The question here is at which share of Se replaced by Te the mean nearest-neighbour distance of PtSnSe2S2 (single layer) reaches 2.4805 Å, within 0.0040 Å. We answer it with PBEsol calculations in GPAW. The available settings are limited to 0, 25, 50, 75 and 100 %.

At 75 %, the first calculation yields 2.5161 Å. Since the value is too high and one run shows no direction, we add a run at 50 %. It comes out at 2.4988 Å.

Drawing a straight line through the last two results, we expect the target near 24 %. We take the closest available setting, 25 %, and get 2.4804 Å. That is within the tolerance, so the search ends here.